Finding the biaxial strain in the (001) plane that gives ZrTiSi2 (Pmn2_1) a target mean nearest-neighbour distance

We search for the biaxial strain in the (001) plane at which the mean nearest-neighbour distance of ZrTiSi2 (Pmn2_1) reaches 2.531 Å within 0.003 Å, computing each run with PBE in GPAW. Runs are possible only at -2.4, -1.2, 0, +1.2 and +2.4 %, and the search therefore stays within this set.

Starting at 0 %, we find 2.546 Å. So far the value is too high. We know that stretching a crystal usually moves its atoms apart. The next run therefore uses −1.2 % and returns 2.531 Å. This is close enough to the target of 2.531 Å, and the protocol ends after two runs.